### Mn2PbSb (P-6m2): finding the biaxial strain in the (0001) plane that gives the wanted volume per atom

I looked for the biaxial strain in the (0001) plane that gives Mn2PbSb (P-6m2) a volume per atom of 22.1 Å³, allowing 0.1 Å³ either way. The calculations use PET-OMat-S in UPET 0.3.1. The available runs cover -1, 0, +1 and +2 % and nothing in between.

The run at 0 % comes out at 21.6 Å³.

With the value too low, I used what is known from physics: stretching a crystal usually gives it more volume. That pointed me to +2 %, and the run gave 22.1 Å³. This result meets the target within the tolerance, and two runs were enough.